# Search for the strain along [010] under uniaxial stress that gives CoPd2PtSi4 (Pm) a target volume per atom

At which strain along [010] under uniaxial stress does the volume per atom of CoPd2PtSi4 (Pm) come to 13.825 Å³, within 0.005 Å³? Calculations with PBEsol, run in VASP 6.6.1, are used to answer this. Only the settings -2, -1, 0, +1 and +2 % can be used for runs.

The search begins at +1 %, which gives 13.839 Å³. So far the result is too high. It is known that stretching a crystal usually gives it more volume. The next setting was therefore -1 %, which gave 13.788 Å³. A linear estimate from the last two runs puts the target near +0.5 %. The closest setting available is 0 %, which gives 13.813 Å³. 0 % and +1 % are neighbouring settings. The target of 13.825 Å³ lies between their results, but neither is within the tolerance. The closest is 0 %, with 13.813 Å³. Linear interpolation between the two results puts the target at about +0.5 %.